The effective electron mass is to be calculated with PBEsol in VASP 6.6.1, one crystal at a time, until one of 12 crystals that contain gallium is found with a value of 0.486 mₑ, within 0.020 mₑ. Before the search starts, the minimum direct gap of the candidates is already available from earlier calculations. The values are collected here.

```
candidate    structure  minimum direct gap (eV)
Sc2Ga2SiO8        C2/m                     3.18
GaC2N           P222_1                     0.60
AlGaAu2S4          I-4                     0.32
Y2Al2Ga3N7         R3m                     1.27
ScAlGa2N4         Cmmm                     0.49
Ga3Sb2As5         Imm2                     0.86
Al3GaS6             R3                     2.14
Al6GaP7            R3m                     2.12
GaIn2P3           P3m1                     0.53
ScGaCu2O4         P312                     1.64
Al2GaInAs3P         Pm                     1.01
AlGa2P3         P6_3mc                     1.54
```

In earlier results for crystals that contain gallium, those with a larger minimum direct gap mostly also had a larger effective electron mass. This trend is used to decide which candidate to try next. Starting with AlGaAu2S4, the calculated effective electron mass is 0.082 mₑ. The result lies below the target, which points to a larger minimum direct gap. The next candidate is Al6GaP7, with 2.12 eV, and it gives 0.329 mₑ. Because the last result falls short of the target, Sc2Ga2SiO8 is taken next for its larger minimum direct gap of 3.18 eV. Its result is 0.475 mₑ. The deviation is within the tolerance. The crystal sought has therefore been found after three runs.